The workflow varies the biaxial strain in the (001) plane for RuO2 (rutile). It stops when the calculated mean nearest-neighbour distance is within 0.0030 Å of 1.9130 Å. All runs use PBEsol in CP2K. Runs are possible only at the following settings: -2.4, -1.2, 0, +1.2 and +2.4 %.

The search starts at 0 %. The result is 1.9435 Å.
The value so far is too high. Since stretching a crystal usually moves its atoms apart, the next setting is taken from the side this points to. That setting is −2.4 %. It gives 1.9141 Å.
The result matches the target of 1.9130 Å within the tolerance. No further runs are needed.